Here the aim is to find, among 17 crystals that contain nickel, one with a maximum atomic spin moment of 1.9 μB, within 0.1 μB. The calculations use PBE in FLEUR and cover one candidate at a time. These calculations start from structures relaxed with PBEsol. For each candidate, the density of states near the Fermi level is already known from earlier calculations. The following table gives these values.

<table>
<tr><th>candidate</th><th>structure</th><th>DOS within 0.2 eV of the Fermi level (states/eV per atom)</th></tr>
<tr><td>MnNi</td><td>CsCl type</td><td>0.78</td></tr>
<tr><td>MnCoNi6</td><td>P4/mmm</td><td>1.13</td></tr>
<tr><td>AlFeNiRh</td><td>Pmmm</td><td>0.88</td></tr>
<tr><td>Mn3NiAs</td><td>P4/mmm</td><td>0.78</td></tr>
<tr><td>Mn2FeNi4Pt</td><td>Pmm2</td><td>1.13</td></tr>
<tr><td>Fe2Ni5Pt</td><td>Cmmm</td><td>0.76</td></tr>
<tr><td>NiCuIr</td><td>P3m1</td><td>1.15</td></tr>
<tr><td>Fe2NiAg</td><td>P3m1</td><td>0.88</td></tr>
<tr><td>MnFeNiPt</td><td>P2/m</td><td>1.35</td></tr>
<tr><td>MnCoNi2B2</td><td>Fmm2</td><td>0.83</td></tr>
<tr><td>Fe2NiSi</td><td>F-43m</td><td>0.95</td></tr>
<tr><td>Ni2Pd</td><td>P-3m1</td><td>1.62</td></tr>
<tr><td>CoNiCu</td><td>Imm2</td><td>1.15</td></tr>
<tr><td>FeCoNi</td><td>Imm2</td><td>1.10</td></tr>
<tr><td>Mn2Ni5Pt</td><td>Pmmm</td><td>1.03</td></tr>
<tr><td>MnFe2Ni2Pd3</td><td>Amm2</td><td>0.91</td></tr>
<tr><td>CoNiPdPt</td><td>Pmmm</td><td>1.33</td></tr>
</table>

The choice is guided by earlier results. For crystals that contain nickel, those with a higher density of states near the Fermi level mostly show a smaller maximum atomic spin moment.

1. The search starts with Fe2NiAg. It gives 2.7 μB.
2. The value is too high. So the search moves to a higher density of states near the Fermi level. The next candidate is FeCoNi (1.10 states/eV per atom), which gives 2.5 μB.
3. The result is too high. The next candidate is CoNiPdPt, with a higher density of states near the Fermi level of 1.33 states/eV per atom. It gives 2.0 μB.

This crystal fits. Three runs were made in all.